### Selection by change in volume per atom within a set of point defects in crystals that contain lutetium

This search covers 12 point defects in crystals that contain lutetium. The target is a change in volume per atom of −2.8 %, within 0.3 %. PBEsol calculations in GPAW 26.7.0 are run for one candidate at a time.

The table below gives the distance to the site's neighbours of each candidate, taken from earlier calculations.

```
candidate  crystal structure                      defect  mean distance to neighbours (Å)
LuNiBi          half-Heusler                    12.5% Au                            2.853
LaLuO3                  Pnma                    8.33% Cl                            2.743
LuBO3                   R-3c                      25% Zn                            1.823
LuBi               rock salt                      25% Hf                            3.029
LuOs3B2               P6/mmm   P-doped, cell of 36 atoms                            2.307
LuNi2B2C              I4/mmm                      25% Cu                            2.137
LuInAu2              Heusler  Al-doped, cell of 32 atoms                            2.796
LuGa3             Cu3Au type                      25% Ta                            2.868
LuH2                fluorite   N-doped, cell of 24 atoms                            2.136
LuFe2            cubic Laves                      25% Ta                            2.895
LuSF                    R-3m                    12.5% Zr                            2.595
LuIr               CsCl type                      25% Sc                            2.845
```

Among point defects in crystals that contain lutetium, a larger distance to the site's neighbours mostly goes with a smaller change in volume per atom. The search uses this rule to choose the next candidate.

1. The search begins with LuSF with 12.5% Zr, which gives a change in volume per atom of −1.6 %.
2. This is too high. A crystal with a larger distance to the site's neighbours is next: LaLuO3 with 8.33% Cl, with 2.743 Å. It gives 6.8 %.
3. Against the trend, LaLuO3 with 8.33% Cl gives a result further from the target. The search goes on, with distance to the site's neighbours as a guide but not a rule. Since the value lies above the target, we turn to LuBi with 25% Hf, whose distance to the site's neighbours is larger at 3.029 Å. It gives −3.5 %.
4. A straight line through the last two results puts the target at a distance to the site's neighbours of about 3.010 Å. Of the crystals left, LuFe2 with 25% Ta comes nearest with 2.895 Å, and it gives −2.7 %.

This crystal fulfils the target of −2.8 %. The search is complete.